Search among crystals that contain aluminium for a target formation energy

This entry searches 13 crystals that contain aluminium for one with a formation energy of -0.689 eV/atom, within 0.040 eV/atom. Candidates are calculated one by one with PBEsol in VASP. From earlier calculations, the candidates have the following values of volume per atom.

```
candidate             volume per atom (Å³)
Sc2AlGa2N5 (C2/m)                    10.00
AlGa5As4P2 (R3)                      21.81
Al2Ga2InP5 (Pm)                      21.22
Al2In2SbAs3 (C2)                     26.85
CaAlAsO (P6_3mc)                     18.37
Al5In2Sb2As5 (R3m)                   25.97
GaAlP2 (I-42d)                       20.30
AlGa2InAs4 (P3m1)                    24.12
AlGa5Sb6 (R3)                        28.68
TiAlNiRu (P4mm)                      13.12
Al2Co3Ir3 (P-6m2)                    12.63
AlGa3Sb4 (P3m1)                      28.75
Al8CoCuRh2Ru4 (Cmmm)                 12.95
```

For crystals that contain aluminium, volume per atom and formation energy mostly rise together: a larger volume per atom, a higher formation energy. This guides which candidate comes next.

1. First candidate: Al8CoCuRh2Ru4, with -0.733 eV/atom.
2. The result is below the target. TiAlNiRu has a larger volume per atom (13.12 Å³) and is tried next. It gives -0.668 eV/atom.

This crystal meets the target. Done.